There are 10 crystals of two elements to choose from. We want one with a volume per atom of 8.234 Å³, give or take 0.800 Å³. Each candidate is calculated in turn with PET-MAD-S 1.6 in UPET.

The table below gives the mean atomic mass of each candidate, which is known in advance.

```
candidate	structure	mean atomic mass (u)
FeAs2	Pnnm	68.56
LaBr3	P6_3/m	94.66
VB2	P6/mmm	24.19
GeC3	P-4m2	27.17
MgTi	R-3m	36.09
Y5Sb3	P6_3/mcm	101.23
GeO2	I-42d	34.88
HfTi	C2/m	113.18
SiGe3	P3m1	61.49
ScS	rock salt	38.51
```

Earlier results for crystals of two elements show a pattern. Those with a higher mean atomic mass mostly have a larger volume per atom. This guides the choice of the next candidate.

First up is MgTi, with a volume per atom of 18.851 Å³.

That is too high. So the next crystal should have a lower mean atomic mass. We pick VB2, with 24.19 u. It gives 7.719 Å³.

This crystal is the one that was sought, and the search stops.